Question: which of 15 films with (100) faces that contain germanium has an ionisation energy of 4.236 eV, within 0.200 eV? The ionisation energy is calculated with PBE in CP2K 2026.2, one candidate at a time. The calculations used structures previously relaxed with PBEsol.

Table: band gap of the candidates, from earlier calculations.

```
candidate	crystal structure	film	band gap (eV)
Si3GeC2(100)	Imm2	6.2 Å	0.440
Si5Ge(100)	Imm2	3.9 Å, H-capped	2.154
ZnGeN2(100)	Pna2_1	5.4 Å	1.622
Sr2Ca2SiGe(100)	Pmn2_1	9.8 Å	0.255
ZrGeO4(100)	I-4m2	7.6 Å	2.791
LiGeBO4(100)	I-4	4.5 Å	2.161
BaMgGe(100)	P4/nmm	4.6 Å	0.267
SiGe(100)	Iba2	6.8 Å, H-capped	0.568
GeSnO4(100)	Cmmm	12.9 Å	0.628
Si3Ge2C(100)	Imm2	3.6 Å	0.813
HfGeO4(100)	Cmmm	9.7 Å	0.632
GeO2(100)	P4_2/mnm	11.1 Å	1.895
Si4GeC(100)	Imm2	3.6 Å	0.318
SiGe3Sn2(100)	Imm2	6.3 Å, H-capped	0.773
SiGe2Sn(100)	Pmn2_1	10.3 Å, H-capped	0.934
```

In earlier results for films with (100) faces that contain germanium, band gap and ionisation energy mostly rise together, with a larger band gap corresponding to a higher ionisation energy. Candidates are chosen accordingly.

The first candidate is SiGe3Sn2(100). Its ionisation energy comes out as 4.537 eV. The result is too high. HfGeO4(100), with a smaller band gap of 0.632 eV, follows and gives 7.827 eV. With HfGeO4(100), the result moved away from the target instead of toward it. The band gap alone does not decide, and the search is continued. Since the result exceeds the target, the search turns to Sr2Ca2SiGe(100), whose band gap is smaller, at 0.255 eV. Its result is 2.822 eV. A straight line through the previous two results gives a band gap of about 0.362 eV for the target. Next is Si4GeC(100) (0.318 eV), the nearest remaining, with 4.378 eV. This crystal satisfies the tolerance for the target value 4.236 eV, which ends the search after four runs.